## Electron affinity of ZnO (rock salt) versus thickness of a film with (110) faces: search for a target value

Runs with PBEsol+D3(BJ) in SIESTA determine at which thickness of a film with (110) faces the electron affinity of ZnO (rock salt) comes to 4.78 eV, within 0.01 eV. Calculations are available only at 6, 9, 12.1 and 15.1 Å.

A first run at 9 Å gives 4.84 eV. The value is too high. With a single run the direction is unclear, so a second run is made at 6 Å. It gives 4.88 eV. The last step went the wrong way, so 12.1 Å, on the other side, is next. It gives 4.78 eV. The result is within tolerance, which ends the search after three runs.